## Target minimum direct gap among crystals that contain gallium

The 12 crystals that contain gallium are searched for a minimum direct gap of 1.0 eV, within 0.1 eV, by calculating one candidate at a time with TASK in VASP. The crystal structures were relaxed beforehand with r2SCAN. Known mean atomic mass of the candidates:

```
candidate	structure	mean atomic mass (u)
AlGa2InAs4	P-4m2	72.6
Ga3InAs2P2	P3m1	67.0
GaAlN2	P3m1	31.2
La2AlGaO6	R-3	47.1
Al2GaSbAs2	P3m1	65.9
AlGa4P5	I-4m2	46.1
AlGa4In3As8	Pm	78.1
GaN	P4_2/mnm	41.9
AlGa4In3P8	Pm	56.1
Ga7As3P4	R3m	59.8
AlGa2Sb3	P3m1	88.6
Al5Ga3Sb4As4	Cm	70.7
```

In earlier results for crystals that contain gallium, the minimum direct gap is mostly smaller where the mean atomic mass is higher. Candidates are chosen accordingly.

First candidate: Al5Ga3Sb4As4, giving 0.7 eV.

To bring the value up, Ga3InAs2P2 with a lower mean atomic mass (67.0 u) is calculated next: 1.0 eV.

With the result inside the tolerance of the target, this crystal is the one sought. The search took two runs.